In this example we search 10 crystals that contain beryllium for one with an electronic permittivity of 5.125, within 0.100. Each candidate's electronic permittivity is calculated in turn with r2SCAN in the unnamed code. From earlier calculations we already know the band gap of each candidate:

| candidate | structure | band gap (eV) |
|---|---|---|
| ZnBeCdTe3 | Cc | 2.0 |
| Be2SeS | P-4m2 | 3.0 |
| Zn3Be3TeSe5 | Cm | 2.5 |
| ZnBeS2 | R3m | 3.3 |
| Be2SiSnP4 | I-4 | 1.2 |
| MgBe2N2 | P-3m1 | 4.8 |
| Be5CdTe6 | P31m | 2.4 |
| MgBe4CdTe6 | P3 | 2.5 |
| Be2Cd2Te3Se | C2 | 2.0 |
| BeO | P4_2/mnm | 8.1 |

In earlier results for crystals that contain beryllium, the band gap and the electronic permittivity mostly move in opposite directions, with a larger band gap going with a lower electronic permittivity. This tells us which candidate to pick. The first candidate is Be5CdTe6. Its electronic permittivity comes out as 7.009. Too high. Following the rule of thumb, we move to a larger band gap and try MgBe2N2 (4.8 eV), which gives 4.370. Fitting a straight line to the last two results, we expect the target near a band gap of 4.1 eV. We try ZnBeS2, the nearest remaining candidate at 3.3 eV, and get 5.185. That falls within the tolerance, so the search among the crystals is complete.